Crystals of space group Pm: selection by volume per atom

The aim is to find which of 13 crystals of space group Pm has a volume per atom of 13.54 Å³, within 0.40 Å³. The volume per atom is calculated with MACE-MPA-0 in MACE, one candidate at a time.

The table lists each candidate together with its mean atomic mass, which is already known.

```
candidate   mean atomic mass (u)
Si3Sn3N8                      39
Si2GeSnO8                     31
Ti2Mo2CN                      52
Pd5PtSiGe2                   100
SiGe2SnO8                     35
GaAlP2                        40
Si7Ge                         34
W4Si7Ge                       84
Sc2AlBN4                      23
ZrTa2CN2                      82
ZrSi2GeO8                     29
Sn3P2N2                       64
HfTiCr2N2                     60
```

Earlier results for crystals of space group Pm show that those with a higher mean atomic mass mostly have a larger volume per atom. This guides the choice of candidates.

Starting with Sc2AlBN4, the search obtains a volume per atom of 10.55 Å³.

Because the last result is too low, the search moves to a crystal with a higher mean atomic mass, namely Si3Sn3N8 (39 u). The result is 13.64 Å³.

That result is within the tolerance, so this is the crystal that was sought.